For LuTaO4 (P2/c), the aim is a band gap of 3.966 eV within 0.005 eV, reached by varying the strain along [010] under uniaxial stress. The runs use PBEsol in VASP. Runs can be carried out at -1, 0, +1 and +2 %, and at no other setting.

At +2 %, the initial run gives 4.064 eV. The value from the first run, made at the end of the available range, is too high. The search accordingly moves to the settings that remain on one side, beginning with 0 %, which gives 3.985 eV.

The value moved toward the target without reaching it, and the search continues further at -1 %, which gives 3.964 eV. This value lies within the tolerance of the target, so the search stops here. An interpolation between the runs gives about -0.90 % for a value of precisely 3.966 eV.